At which biaxial strain in the (11-20) plane does the density of HfMo5CN5 (P3m1) come to 10.466 g/cm³, within a tolerance of 0.030 g/cm³? To answer this, a series of PBEsol calculations was run in the unnamed plane-wave code. Calculations are available only at -4.5, -3, -1.5 and 0 %, so the answer can be given only in terms of these settings.

The search begins at 0 %, where the calculation yields 10.096 g/cm³. The present value is too low. Given that stretching a crystal usually lowers its density, the appropriate step is towards -1.5 %, and the run at that setting returned 10.285 g/cm³. Drawing a straight line through the two most recent runs places the target at roughly -2.9 %, so the next run is made at the nearest available setting, -3 %, and gives 10.475 g/cm³. This falls within the tolerance around the target of 10.466 g/cm³, so the search closes after three runs.

For reference, the table that follows lists every run discussed so far, arranged in the sequence in which it was performed.

```json
[
  {"strain (%)": 0, "density (g/cm³)": 10.096},
  {"strain (%)": -1.5, "density (g/cm³)": 10.285},
  {"strain (%)": -3, "density (g/cm³)": 10.475}
]
```